We sought the biaxial strain in the (0001) plane at which the density of FeF3 (R-3c) reaches 3.15 g/cm³, within 0.01 g/cm³, using PBE calculations in the unnamed plane-wave code. No setting other than -1.5, 0, +1.5 and +3 % is accessible to the calculations.

The first run, at 0 %, gave 3.28 g/cm³.

So far the result is too high. It is known that stretching a crystal usually lowers its density. The search therefore moves to +1.5 %. There the value is 3.20 g/cm³.

The last two runs define a straight line that meets the target at roughly +2.4 %. The nearest setting we could use was +3 %, and it gave 3.15 g/cm³.

This meets the tolerance. In total, the search required three runs.